Aim: find the biaxial strain in the (001) plane at which NiPt3Si4 (Pm) has a density of 10.705 g/cm³, within 0.020 g/cm³, using MACE-MPA-0 in MACE. Settings are limited to -2.4, -1.2, 0, +1.2 and +2.4 %.

Starting at 0 % gives 10.836 g/cm³. Stretching a crystal usually lowers its density. With the current value too high, the next setting is +1.2 %, which yields 10.715 g/cm³. The target, 10.705 g/cm³, is reached within tolerance, so the search ends here after two runs.